Screening films that contain strontium by their surface energy

Among 9 films that contain strontium, one is sought whose surface energy is 1.04 J/m² within 0.05 J/m². Calculations with PET-MAD-S 1.6 in UPET are run on one candidate after another.

For reference, the table below gives the mean nearest-neighbour distance of the candidates, taken from earlier calculations.

| candidate | crystal structure | film | mean nearest-neighbour distance (Å) |
|---|---|---|---|
| Sr2N(11-20) | R-3m | 9.5 Å | 2.4153 |
| Sr2PdO3(100) | Immm | 5.4 Å | 2.1184 |
| SrBrF(100) | P4/nmm | 8.4 Å | 2.6554 |
| BaSrI2F2(11-20) | R-3m | 4.3 Å | 2.8291 |
| SrPtSi(001) | P2_13 | 6.5 Å | 2.5374 |
| BaSrBi(010) | Imm2 | 10.6 Å | 3.4702 |
| SrPd2As2(100) | I4/mmm | 6.7 Å | 2.6242 |
| SrZrO3(100) | Pnma | 11.6 Å | 2.1149 |
| SrB6(110) | Pm-3m | 11.9 Å | 1.8679 |

Earlier results for films that contain strontium show that those with a larger mean nearest-neighbour distance mostly have a lower surface energy. We use this to choose the next candidate.

1. The search opens with BaSrI2F2(11-20), whose surface energy is 0.18 J/m².
2. Since the result is too low, we turn to Sr2PdO3(100), which has a smaller mean nearest-neighbour distance (2.1184 Å). It gives 1.66 J/m².
3. By a linear estimate, the target needs a mean nearest-neighbour distance of about 2.4161 Å. Among the remaining crystals, Sr2N(11-20) is closest at 2.4153 Å. Its result is 0.64 J/m².

The search stops here without a match. Going by the results so far and the rule behind the search, the crystal we want should have a mean nearest-neighbour distance between 2.1184 Å and 2.4153 Å, but none of the untried candidates falls in that range. The closest result was for Sr2N(11-20), at 0.64 J/m².